# Screening films with (11-20) faces for ionisation energy

Calculations with HSE06@PBE in GPAW, done one candidate at a time, are used to find which of 10 films with (11-20) faces has an ionisation energy of 5.560 eV within 0.100 eV. Structural relaxation preceded these calculations and was done with r2SCAN.

Below, the band gap of each candidate is given as found in earlier calculations.

| candidate | crystal structure | film | band gap (eV) |
|---|---|---|---|
| MgSe(11-20) | wurtzite | 10.5 Å | 3.7 |
| ZnCdSe2(11-20) | R3m | 6.2 Å | 2.5 |
| Tl3AsSe3(11-20) | R3m | 9.8 Å | 1.8 |
| YTeCl(11-20) | P6_3mc | 6.4 Å | 2.6 |
| SrBi2O6(11-20) | P-31m | 8.4 Å | 2.3 |
| MgHgTeSe(11-20) | R3m | 4.4 Å | 2.8 |
| CdZnS2(11-20) | R3m | 7.9 Å | 3.0 |
| AlGa4As5(11-20) | R3m | 8.1 Å | 1.7 |
| KAsF6(11-20) | R-3 | 3.7 Å | 8.4 |
| Zn2TeS(11-20) | R3m | 8.1 Å | 2.7 |

Within films with (11-20) faces, earlier results link a larger band gap to a higher ionisation energy in most cases, which guides the choice of candidates.

The first candidate is KAsF6(11-20), with an ionisation energy of 11.227 eV. Too high a value calls for a smaller band gap. The candidate YTeCl(11-20), with 2.6 eV, is calculated next and gives 5.431 eV. On a straight line through the previous two results, the target falls at a band gap of about 2.7 eV. Next is Zn2TeS(11-20) (2.7 eV), giving 6.019 eV. Results so far, together with the search rule, put the band gap of the sought crystal between 2.6 eV and 2.7 eV. Among the untried candidates, none lies in this range, so the search stops here after three runs. The closest value, 5.431 eV, was that of YTeCl(11-20).